For MgZnSeS (P3m1), which pressure gives a band gap of 3.510 eV? Within 0.020 eV is close enough. Calculations with GLLB-SC in GPAW 26.7.0 will tell. The calculations used structures already relaxed with a different method, r2SCAN. Only a fixed set of settings is allowed: 0, 1.5, 3 and 6 GPa.

Run one, at 3 GPa, returns 3.601 eV. The result lies above the target, and one run gives no direction. So we also run at 0 GPa, which gives 3.391 eV. A straight line through the last two runs reaches the target at about 1.7 GPa. The nearest setting available is 1.5 GPa. It gives 3.500 eV. The result falls within the tolerance. No further runs are needed.